The question is simple: for which thickness of a film with (110) faces does the density of states near the Fermi level of Hf2Cu (I4/mmm) come to 0.905 states/eV per atom, within a margin of 0.020 states/eV per atom? Calculations with LDA in Quantum ESPRESSO supply the answer. Any answer has to come from a short list, since runs are available at 4.4, 6.6, 8.8 and 11 Å and nowhere in between.

A first calculation at 6.6 Å comes out at 1.277 states/eV per atom. This is above the target, but one run alone cannot say in which direction to move. A second run at 8.8 Å gives 1.167 states/eV per atom. The direction was right but the step too short, so the next run goes further, to 11 Å, and yields 0.914 states/eV per atom. That is within the tolerance, so the search stops here.